# Finding the strain along [0001] under uniaxial stress that gives MoC (WC type) a chosen density

This section looks for the strain along [0001] under uniaxial stress that gives MoC (WC type) a density of 8.947 g/cm³, allowing a tolerance of 0.005 g/cm³. The calculations were carried out with LDA in CP2K. Only a fixed set of settings was available for the calculations, namely -1, -0.5, 0, +0.5 and +1 %, so the answer has to be one of these.

The first run, at 0 %, gives 8.923 g/cm³. It is known that stretching a crystal usually lowers its density. As the result up to this point was too low, this pointed towards -1 %, which gave 8.975 g/cm³. A straight line through the last two runs reaches the target at about -0.46 %. The nearest available setting is -0.5 %, which gives 8.949 g/cm³. This meets the target: at -0.5 % the value is 8.949 g/cm³, after three runs in total.